Which biaxial strain in its plane gives Ga2BiSbTe6 (single layer) a minimum direct gap of 1.17 eV, within 0.01 eV? Calculations with HSE06@PBE in GPAW 26.7.0 will tell us. For the structures, we used ones already relaxed with PBE, a separate method from the one used here. Here the choice is fixed in advance: a run is possible at 0, +1.5, +3 and +6 % and at no other setting.

At 0 %, the first calculation comes out at 1.04 eV.

Look at where we started: an end of the range, and the value was already too low. Only one direction is left, so we go to +3 %, which gives 1.17 eV.

Here the result is inside the tolerance, and the search is done after two runs.